# Finding the share of Cs replaced by Rb that gives Cs2AgBiF6 (Fm-3m) a prescribed band gap

Calculations with PBEsol in CP2K 2026.2 are used to determine the share of Cs replaced by Rb at which the band gap of Cs2AgBiF6 (Fm-3m) equals 2.35 eV, within 0.01 eV. Only a limited set of settings is available for the calculations, namely 0, 25, 50, 75 and 100 %.

First, the calculation is carried out at 50 %. The result is 2.30 eV. This is too low, and from a single run the direction of the next step cannot be known. A second run is therefore made at 25 %, giving 2.35 eV. Since this lies within the tolerance, no further run is needed.